Using PBE in the unnamed code, I vary the isotropic strain until the width of the top valence band of GaAs (zinc blende) is 3.31 eV to within 0.02 eV. The settings open to me are -3, -1.5, -1 and 0 %, and nothing else.

At 0 % the result is 3.12 eV.

My starting point was already at the end of the range, and the result there was too low. That leaves only one direction to go, so the next run was -1.5 %, which gave 3.32 eV.

That matches 3.31 eV within tolerance. Done.